# Finding a crystal with a chosen band gap among crystals that contain scandium

The aim is to find which of 13 crystals that contain scandium has a band gap of 4.531 eV, within 0.200 eV. The band gap is calculated for one candidate at a time with r2SCAN in VASP. All structures used here had first been relaxed with PBEsol.

The candidates and their known mean atomic masses are listed in the table.

```
candidate           mean atomic mass (u)
ScSnSbTe4 (F222)                     114
ScMn2Sb2 (P-3m1)                      80
YScAl2N4 (P2/m)                       30
YScIn2N4 (P4/mmm)                     52
MgSc2GeO6 (P4/mmm)                    28
Y2Sc3Al2InN8 (Pm)                     37
Sc2SnPbO6 (R3)                        51
Sc2GaInSi4O14 (C2)                    28
Sc3Te3N (P-62m)                       76
Sc3SnC (Pm-3m)                        53
Sc6AlN7 (R-3m)                        28
Y4Sc3InN8 (P2/m)                      45
Sc2TaNbO8 (P2)                        41
```

Earlier results for crystals that contain scandium show that those with a higher mean atomic mass mostly have a smaller band gap. This was used to guide the choice of the next candidate. For the first candidate, YScAl2N4, the result is 1.068 eV. The result is below the target, so we choose a crystal with a lower mean atomic mass, namely Sc2GaInSi4O14 (28 u). It gives 4.558 eV. The result matches the target of 4.531 eV within the tolerance, so this crystal is the one sought.